Searching films with (010) faces that contain oxygen for a chosen electron affinity

We search 12 films with (010) faces that contain oxygen for an electron affinity of 1.811 eV, within 0.100 eV, calculating one candidate at a time with PBEsol in GPAW.

Previous calculations supply the band gap for all candidates, which the table shows.

| candidate | crystal structure | film | band gap (eV) |
|---|---|---|---|
| GeSnO4(010) | – | 7 Å, O at the surface | 1.07 |
| PtGeO3(010) | Cc | 11.7 Å | 0.38 |
| MgZnO2(010) | C2/m | 4.5 Å | 0.16 |
| AuBiO3(010) | Ama2 | 6.6 Å | 1.09 |
| SrSO3(010) | P2_1/m | 7.9 Å | 3.97 |
| La2MgTiO6(010) | P2_1/c | 8.4 Å | 3.04 |
| SiGeSn2O8(010) | Cmm2 | 9.6 Å | 0.77 |
| ZrGeO4(010) | Cmmm | 13.4 Å | 1.18 |
| Si2As2O(010) | Cmc2_1 | 12.6 Å | 0.50 |
| CaCdS2O8(010) | Amm2 | 10.4 Å | 3.64 |
| MgZn3O4(010) | Cm | 6.5 Å | 1.80 |
| SnSiO4(010) | Cmmm | 16.1 Å | 1.52 |

The choice follows a trend seen in earlier results for films with (010) faces that contain oxygen. Those with a larger band gap mostly have a smaller electron affinity. We begin the search with CaCdS2O8(010) and obtain 3.935 eV. Too high. A larger band gap should help, so we try SrSO3(010) (3.97 eV) and get 1.767 eV. With this crystal the search is complete after two runs, since it is the one we are looking for.